Target: a density of 3.21 g/cm³, within 0.08 g/cm³. Candidates: 10 crystals of space group R3m that contain phosphorus. Method: GFN1-xTB in tblite, one candidate per run. We already know the mean atomic mass of all candidates. The table shows it.

| candidate | mean atomic mass (u) |
|---|---|
| Al8As5P3 | 43 |
| ScB4P5 | 24 |
| In4P3N | 71 |
| Al5SbAs3P | 51 |
| Al5As3P2 | 42 |
| B5SbAs3P | 43 |
| Ga5SbAs3P | 73 |
| Al4AsP3 | 34 |
| AlGa3As2P2 | 56 |
| Ga7Sb2As4P | 76 |

Among crystals of space group R3m that contain phosphorus, those with a higher mean atomic mass mostly have a higher density, according to earlier results. The search uses this trend.

A first calculation, for Al5SbAs3P, gives 3.83 g/cm³. Since the value is too high, we try Al8As5P3. Its mean atomic mass of 43 u is lower. The result is 3.30 g/cm³. A linear estimate from the last two results points to a mean atomic mass near 42 u. The closest remaining candidate is Al5As3P2 (42 u). Its result is 3.26 g/cm³. This crystal matches the target of 3.21 g/cm³. No further candidates are needed.